At which share of Te replaced by Se does Te (P3_121) have a lattice parameter b of 3.946 Å, to within 0.020 Å? We address this with LDA calculations in Quantum ESPRESSO. Runs were possible only at the settings 0, 16.7, 50, 83.3 and 100 %.

Run one is at 16.7 %, with a result of 4.205 Å. The target is lower than this. A second point at 83.3 % is taken to find the direction. It returns 3.986 Å.

The last two runs suggest, on a straight line, a setting of about 95 %. The closest available choice is 100 %, which gives 3.942 Å. The tolerance is met, and the search stops after three runs.